Tuning the volume per atom of InAlN2 (P3m1) by biaxial strain in the (10-10) plane

We want to find the biaxial strain in the (10-10) plane at which the volume per atom of InAlN2 (P3m1) reaches 12.73 Å³, within 0.03 Å³. To answer this, we run calculations with PBEsol in Quantum ESPRESSO 7.5. Our runs are limited to the settings -3.6, -2.4, -1.2 and 0 %.

The search starts at -3.6 %, where the result is 12.37 Å³. The current value is too low, and stretching a crystal usually gives it more volume. The next setting is therefore -2.4 %. It returns 12.55 Å³. From a linear estimate based on the last two runs, we expect the target near -1.2 %. We run at -1.2 %, the closest available setting, and obtain 12.73 Å³. The search stops here, with three runs in total, because this value matches 12.73 Å³ closely enough.

The following table summarises each run of this search in the order it takes place.

| strain (%) | volume per atom (Å³) |
|---|---|
| -3.6 | 12.37 |
| -2.4 | 12.55 |
| -1.2 | 12.73 |